Search over strain along [001] under uniaxial stress for a target mean nearest-neighbour distance of Fe2Ni5Pt (Pmm2)

Which strain along [001] under uniaxial stress gives Fe2Ni5Pt (Pmm2) a mean nearest-neighbour distance of 2.516 Å, within 0.001 Å? Runs with PET-OMat-S in UPET 0.3.1 settle it. You can run the calculation at 0, +1, +2 and +3 %, but at no other setting.

A first calculation at 0 % yields 2.508 Å. The value so far is too low. Since stretching a crystal usually moves its atoms apart, the next setting is +2 %, which gives 2.516 Å. The result is close enough to 2.516 Å, and the search ends here.